### Which of the crystals of space group R3 has the wanted effective electron mass

Among 8 crystals of space group R3, which one reaches an effective electron mass of 0.081 mₑ, to within 0.020 mₑ? Candidates are calculated one by one with HSE06 in VASP 6.6.1.

The minimum direct gap of each candidate is known from earlier calculations and is listed below.

| candidate | minimum direct gap (eV) |
|---|---|
| GaIn6P7 | 1.6 |
| BaSrScSbO6 | 5.6 |
| BaSrScNbO6 | 4.5 |
| AlIn6Sb7 | 0.6 |
| GaIn6Sb7 | 0.3 |
| GaIn6As7 | 0.5 |
| BaSrScBiO6 | 3.8 |
| InCuSi2O6 | 2.5 |

The choice is guided by earlier results for crystals of space group R3. In these, crystals with a larger minimum direct gap mostly also have a larger effective electron mass. The calculation for GaIn6As7, the first candidate, gives 0.028 mₑ. The value falls short, so I move to AlIn6Sb7, where the minimum direct gap is larger (0.6 eV). It gives 0.031 mₑ. Too low, so I pick InCuSi2O6, whose minimum direct gap is larger at 2.5 eV. Its result is 0.364 mₑ. That is too high, so the next candidate should have a smaller minimum direct gap: GaIn6P7, with 1.6 eV. It gives 0.092 mₑ. The search is complete after four runs, since this crystal is the one that was looked for.